Biaxial strain in the (0001) plane as a means of setting the in-plane stress of NiSe2 (CdI2 type)

For NiSe2 (CdI2 type), the question is which biaxial strain in the (0001) plane brings the in-plane stress to 3.4 GPa, within 0.4 GPa. This is answered by calculations with rVV10 in the unnamed plane-wave code. Runs are limited to -2.4, -1.2, +1.2 and +2.4 %, and no intermediate settings are available.

Starting at −2.4 %, we obtain −3.9 GPa.
So far the value is too low. It is known that more stretching needs more tensile stress. The search therefore moves to +1.2 %, which gives 1.8 GPa.
From the last two runs, a linear estimate puts the target at roughly +2.2 %. The run at +2.4 %, the nearest available setting, gives 3.6 GPa.
The deviation from the target is now within the tolerance. In all, three runs were made.